### Biaxial strain in the (0001) plane required for a chosen density in CaIn2 (P6_3/mmc)

The aim is to find the biaxial strain in the (0001) plane at which CaIn2 (P6_3/mmc) has a density of 5.326 g/cm³ to within 0.020 g/cm³, using r2SCAN in VASP 6.6.1. Only -2.4, -1.2, 0, +1.2 and +2.4 % can be used as settings for the runs.

The first run, at 0 %, gives 5.507 g/cm³. Stretching a crystal usually lowers its density, as is well established. With the value too high, the search moves to +2.4 % and obtains 5.312 g/cm³. At +2.4 % the result, 5.312 g/cm³, meets the target. The search needed two runs. Between the runs, an exact 5.326 g/cm³ corresponds to roughly +2.23 %.